Screening crystals of space group Pmma for a desired formation energy

Calculations with r2SCAN in GPAW 26.7.0 are used to find, among 10 crystals of space group Pmma, a crystal with a formation energy of −2.060 eV/atom, within 0.100 eV/atom. The candidates are treated one at a time.

The table below gives the mean atomic mass of the candidates, known before the search begins.

```
candidate,mean atomic mass (u)
YHfNO2,62.68
SnSiO4,35.13
RhIrW2,165.70
IrMoO5,52.60
IrMo,144.09
Ti2SiGe,49.11
PtW,189.46
SrCaSn2O6,46.11
LuHfNO2,79.89
TaNbN2,75.47
```

Among crystals of space group Pmma, a higher mean atomic mass has generally been found to accompany a higher formation energy in earlier results. The selection of candidates is guided accordingly.

1. As the first candidate, TaNbN2 is calculated, yielding a formation energy of −1.284 eV/atom.
2. Since the result exceeds the target, the next candidate is chosen with a lower mean atomic mass. This is SnSiO4, with a mean atomic mass of 35.13 u, and its calculation yields −2.083 eV/atom.

As this value is within the tolerance of the target, the search is concluded, and this crystal is the one sought.